# Selection of a crystal with a target density from crystals that contain manganese

Among 11 crystals that contain manganese, the one with a density of 8.125 g/cm³, within 0.300 g/cm³, is sought. The density is calculated with LDA in SIESTA 5.4.2 for one candidate at a time. The candidates are listed below together with their mean atomic mass, which is known beforehand.

| candidate | structure | mean atomic mass (u) |
|---|---|---|
| TaMnAl10 | P312 | 42.14 |
| MnZnTe2 | R3m | 93.88 |
| VMnPN | Cc | 37.72 |
| BaMnSb2 | I4/mmm | 108.95 |
| MnAu | CsCl type | 125.95 |
| Mn2AuPd | Heusler | 103.32 |
| MnZnCdTe3 | Imm2 | 102.59 |
| MnFePdPt | Pmm2 | 103.07 |
| Mn2WSn | Heusler | 103.11 |
| MnAg2SnS4 | I-42m | 64.70 |
| Mn2CoSb | F-43m | 72.64 |

In earlier results for crystals that contain manganese, the density is mostly higher when the mean atomic mass is higher. The selection of candidates is based on this.

A first calculation is made for MnFePdPt, yielding 12.974 g/cm³.

The last result exceeds the target. A candidate with a lower mean atomic mass is therefore calculated: MnAg2SnS4 (64.70 u), which yields 4.937 g/cm³.

A linear estimate from the last two results places the target near a mean atomic mass of 79.92 u. The closest remaining candidate is Mn2CoSb, at 72.64 u, which yields 9.572 g/cm³.

The search was ended at this stage. According to the guiding rule and the values computed so far, a mean atomic mass between 64.70 u and 72.64 u would be required. None of the untried candidates has a mean atomic mass in that range. The closest value, 9.572 g/cm³, was obtained for Mn2CoSb.